# Selection from crystals of three elements by formation energy

Among 10 crystals of three elements, a formation energy of -1.28 eV/atom (tolerance 0.07 eV/atom) is sought. Each candidate is calculated in turn with SevenNet-0 using SevenNet 0.13.0. The following table gives the known mean atomic mass of every candidate.

```
candidate  structure  mean atomic mass (u)
Zn2CdO3       Cmc2_1                    49
Rb2PbO3         Cmcm                    71
AlInS3           R-3                    48
BaCd2P2        P-3m1                    85
Mg2CdAu      Heusler                    89
CaCu2Sn2        C2/m                    81
InCuO2        Pna2_1                    53
Sc2Os2O7       Fd-3m                    53
TaCo2Ir       P4/mmm                   123
TiGeO4       P-42_1m                    31
```

For crystals of three elements, previous results link a higher mean atomic mass to a higher formation energy in most cases, which informs the next choice.

1. The first candidate is Sc2Os2O7, with a calculated formation energy of -2.04 eV/atom.
2. Since the value is below the target, a candidate with a higher mean atomic mass follows: CaCu2Sn2, at 81 u. Result: -0.33 eV/atom.
3. A straight line through the last two results puts the target at a mean atomic mass of about 65 u. Of the remaining candidates, Rb2PbO3 comes nearest, with 71 u. It gives -1.25 eV/atom.

It matches the target of -1.28 eV/atom. Search complete after three runs.